The task here is to find the biaxial strain in the (001) plane that brings the bulk modulus of GaAs (zinc blende) to 73.43 GPa, with a tolerance of 0.60 GPa. The answer comes from calculations with PBEsol using Quantum ESPRESSO 7.5. Calculations are available only at the following settings: -1.2, 0, +1.2 and +2.4 %.

The search begins at 0 %, where the result is 69.25 GPa. The value is too low. Since one run cannot tell us in which direction to move, we try a second setting, -1.2 %, and obtain 73.66 GPa. The search therefore ends after two runs, since the result is within the tolerance.